Which value of the biaxial strain in the (001) plane brings HfTiW2Mo2 (Imm2) to the wanted in-plane stress

The question was what biaxial strain in the (001) plane brings the in-plane stress of HfTiW2Mo2 (Imm2) to 3.7 GPa, give or take 0.4 GPa. I searched for the answer with SevenNet-l3i5 in SevenNet. Any run I do has to be at one of -2, -1, +1 and +2 %, as no other settings are possible.

I started at -1 % and got -2.0 GPa. The value so far was too low. Since more stretching needs more tensile stress, I knew which side to go to, and the next run at +1 % gave 1.9 GPa. The last two runs, joined by a straight line, point to about +1.9 %. I went with +2 %, the closest I could do, which gave 3.7 GPa. Close enough to the target, so I stopped here.